Among 11 crystals that contain ruthenium, I look for a mean nearest-neighbour distance of 2.789 Å within 0.020 Å. Each candidate is calculated in turn with PET-MAD-S 1.6 in UPET. Below, the candidates are listed with their mean atomic mass, which is already known.

| candidate | structure | mean atomic mass (u) |
|---|---|---|
| RhRu2 | CdI2 type | 102 |
| TiRuGe | P4/nmm | 74 |
| InRu2W | Heusler | 125 |
| IrRu5 | P-6m2 | 116 |
| AlRu | P2_13 | 64 |
| AuRu | WC type | 149 |
| NiCuRu | Imm2 | 74 |
| ZrHf2RuN4 | Pmmm | 76 |
| La2AlRuO6 | P4/mmm | 50 |
| CoNiRuGe6 | P3m1 | 73 |
| HfRu3N4 | C2/m | 67 |

I guide the selection by a trend seen in earlier results for crystals that contain ruthenium: a higher mean atomic mass mostly comes with a larger mean nearest-neighbour distance.

I begin with RhRu2 and find a mean nearest-neighbour distance of 2.642 Å. Since the value is too low, the next candidate should have a higher mean atomic mass. I take InRu2W (125 u), which yields 2.723 Å. From a linear estimate based on the last two results, I expect the target near a mean atomic mass of 144 u. The nearest remaining candidate is AuRu, at 149 u, which yields 2.786 Å. I therefore take this crystal as the one I was looking for, since its result meets the target within the tolerance. In total I made three runs.